For AlAs (zinc blende), the question is what thickness of a film with (110) faces gives a surface energy of 0.960 J/m², within 0.001 J/m². Runs at different settings were calculated in GPAW 26.7.0 with PBE+D3(BJ). No settings other than 4.1, 8.1, 12.2 and 16.2 Å can be used in the calculations.

At 4.1 Å, the first calculation gives 0.800 J/m².

Since the first result was too low and it came from the setting at the very end of the range, the search had to move in the only direction left. This led to 12.2 Å, which gave 0.961 J/m². This result is close enough to the target of 0.960 J/m², and the search stops after two runs.